**Searching among crystals that contain caesium for a target longitudinal speed of sound**

To find which of 10 crystals that contain caesium reaches a longitudinal speed of sound of 2.922 km/s within 0.080 km/s, the candidates are calculated one by one with PET-MAD-S 1.6 in UPET 0.3.1. The table below lists the mean nearest-neighbour distance of each candidate, taken from earlier calculations.

\begin{tabular}{lrr}
\hline
candidate & structure & mean nearest-neighbour distance (Å) \\
\hline
CsRb3Ba4I12 & Pm & 3.5126 \\
CsRbNaScF6 & P4\_2/mmc & 2.2612 \\
CsK3F4 & Pm-3m & 2.7760 \\
Cs2AgAsCl6 & P4/mmm & 2.7330 \\
CsPbI3 & Cmcm & 3.3699 \\
CsYZnTe3 & Cmcm & 2.9305 \\
Cs4Au4I3Br9 & Amm2 & 2.8054 \\
Cs4RbF5 & C2/m & 2.9194 \\
Cs2TiAg2Se4 & P4\_2/mcm & 2.7636 \\
Cs3BrCl2 & Immm & 3.4973 \\
\hline
\end{tabular}

The choice of the next candidate draws on earlier results for crystals that contain caesium: there, a larger mean nearest-neighbour distance mostly accompanies a lower longitudinal speed of sound.

A first calculation for CsK3F4 yields 4.191 km/s. The result is too high, so the next candidate should have a larger mean nearest-neighbour distance: Cs3BrCl2, at 3.4973 Å, which gives 2.504 km/s. Drawing a straight line through the last two results places the target near a mean nearest-neighbour distance of 3.3186 Å. The closest remaining candidate is CsPbI3, with 3.3699 Å, which yields 2.181 km/s. Contrary to expectation, the value for CsPbI3 moves away from the target. Clearly mean nearest-neighbour distance is not the only factor, and the search continues. With the value too low, Cs4RbF5 follows, having a smaller mean nearest-neighbour distance of 2.9194 Å. It gives 2.972 km/s. Here the tolerance is met, and this crystal is the one that was looked for.